**Finding the biaxial strain in the (0001) plane that gives Ge3N4 (P6_3/m) a target volume per atom**

The aim of this search is to find the biaxial strain in the (0001) plane at which the volume per atom of Ge3N4 (P6_3/m) reaches 12.963 Å³, within 0.030 Å³. Each run is a PET-OMAD-S calculation in UPET. Runs are available only at the following settings: 0, +1, +2 and +3 %.

At 0 %, the first calculation gives 12.367 Å³. The current result is too low. Since stretching a crystal usually gives it more volume, the next setting is chosen on the side that corrects this, which is +1 %. It gives 12.559 Å³. A linear estimate from the last two results places the target near +3.1 %. The next run is therefore at +3 %, the closest setting available, and it gives 12.960 Å³. This value matches 12.963 Å³ within the tolerance, which ends the search.